Screening films with (001) faces for a prescribed ionisation energy

The aim is to find, among 12 films with (001) faces, a crystal whose ionisation energy is 7.41 eV within 0.10 eV. Each candidate is calculated in turn with PBE in GPAW. For each candidate, the band gap has been calculated before. These values are summarised in the table that follows.

| candidate | crystal structure | film | band gap (eV) |
|---|---|---|---|
| LiCl(001) | rock salt | 7.7 Å | 5.7 |
| Ba2PbO4(001) | I4/mmm | 13.4 Å | 1.4 |
| Mg2ZnO3(001) | Immm | 18.1 Å | 1.5 |
| Hf5Se2O8(001) | – | 13 Å, Se at the surface | 2.2 |
| Ca3Sn2Br10(001) | – | 11 Å, Sn at the surface | 2.9 |
| ZrSiO4(001) | I4_1/a | 10.6 Å | 4.0 |
| ZnO(001) | rock salt | 13.0 Å | 0.7 |
| Ge3SeO5(001) | – | 11 Å, Se at the surface | 1.2 |
| Hg2As3I(001) | C2/c | 4.2 Å | 1.3 |
| ZrGeO4(001) | I4_1/a | 5.3 Å | 3.5 |
| CsCl(001) | – | 11 Å, Cs at the surface | 4.6 |
| Al4GeO8(001) | C2/m | 22.8 Å | 2.0 |

The choice of candidates is guided by earlier results for films with (001) faces. In these, the ionisation energy is mostly higher when the band gap is larger. The first candidate is Hf5Se2O8(001), with an ionisation energy of 6.22 eV. The result is below the target. A larger band gap is chosen next: ZrSiO4(001), with 4.0 eV, which gives 7.36 eV. The crystal therefore meets the target. No further candidates were examined.